This section searches for the biaxial strain in the (001) plane that gives TaC (rock salt) a volume per atom of 10.68 Å³, within 0.03 Å³, using PBEsol in VASP. Only the settings -1.6, -0.8, 0, +0.8 and +1.6 % can be used for runs.

The search begins with a run at 0 %, which gives 10.97 Å³. So far the result is too high, and stretching a crystal usually gives it more volume. The search therefore moves to -0.8 %, on the side that corrects this, and obtains 10.83 Å³. The linear estimate from the last two runs is about -1.66 %, so the next run is at -1.6 %, the nearest available setting. It gives 10.69 Å³. Since this is close enough to 10.68 Å³, within the tolerance, no further runs are needed. The search took three runs in total.